We look for the biaxial strain in the (10-10) plane that brings the minimum direct gap of MgZnSe2 (R3m) to 2.08 eV, allowing a tolerance of 0.01 eV. The calculations use r2SCAN in the unnamed code. Since calculations could be done at 0, +0.8, +1.6 and +2.4 % only, the question must be answered among these values.

The first run, at +0.8 %, gives 2.16 eV.

This is too high, and a single run does not tell us which way to move, so a second run is made at +2.4 %. It gives 2.00 eV.

From a straight line through the two latest points, the target should lie at roughly +1.60 %. A run at +1.6 %, the nearest setting to this, yields 2.08 eV.

The result is therefore acceptable and no further runs are needed.